The band gap of Ba2CaTeO6 (Fm-3m) depends on the pressure. We look for the setting that gives 6.66 eV, within 0.04 eV. Each run uses PBE0@PBE in GPAW. The geometries are those relaxed with PBEsol, not with the method used for the values. The runs exist for 0, 3, 6 and 12 GPa, and for no other settings.

At 0 GPa the calculation gives 5.84 eV. With the first run placed at the extreme end of the range and its result too low, the search could only move in one direction. 3 GPa was therefore tried next, giving 6.07 eV. We draw a straight line through the last two results. It hits the target near 10.7 GPa. We run at 12 GPa, the closest setting, and get 6.67 eV. That is close enough to 6.66 eV, and we stop here after three runs.